I looked for a crystal among 15 crystals that contain iridium whose Debye temperature is 435 K to within 7 K, computing one at a time with LDA in SIESTA. Previous calculations provide the volume per atom for each candidate, listed below.

| candidate | volume per atom (Å³) |
|---|---|
| HfMnIrGe (F-43m) | 14.121 |
| VIrSi (half-Heusler) | 15.158 |
| Ir2P (antifluorite) | 13.969 |
| IrRuO4 (Cmmm) | 10.180 |
| CuIr (P4/mmm) | 12.587 |
| Zr4CoIr3Sb4 (P-43m) | 19.811 |
| IrRuO4 (I4_1md) | 10.155 |
| HfIr2 (cubic Laves) | 15.999 |
| NbIr (P4/mmm) | 15.282 |
| TiMnIrGe (F-43m) | 12.893 |
| PdIr3 (Cu3Au type) | 13.909 |
| IrSi2 (fluorite) | 15.047 |
| Al2Ir (antifluorite) | 16.332 |
| CoIr (P4/mmm) | 11.866 |
| ScIr3 (Cu3Au type) | 14.442 |

The choice uses a trend from earlier results for crystals that contain iridium: where the volume per atom is larger, the Debye temperature is mostly lower.

1. Starting with Al2Ir: 303 K.
2. Fell short. Next, CoIr, whose volume per atom is smaller at 11.866 Å³, gives 488 K.
3. Linear estimate: the target sits at a volume per atom near 13.145 Å³. Of the remaining candidates, TiMnIrGe (12.893 Å³) is closest, giving 437 K.

So this one matches 435 K, and the search ends here.